The task: find the pressure at which WMoTe4 (Cm) has a mean nearest-neighbour distance of 2.712 Å, give or take 0.001 Å. Each trial is a PET-OMat-S+D3(BJ) calculation run in UPET. The available settings are limited to 0, 1, 2, 3 and 4 GPa.

The first run, at 0 GPa, gives 2.718 Å. The current value is too high, and pressure usually brings the atoms closer together. Both together point to 2 GPa as the next setting. Running it gives 2.707 Å. Using a linear estimate through the last two points gives about 1.1 GPa. The nearest setting is 1 GPa, and there the value is 2.712 Å. This meets the target of 2.712 Å within the tolerance, which took three runs in all.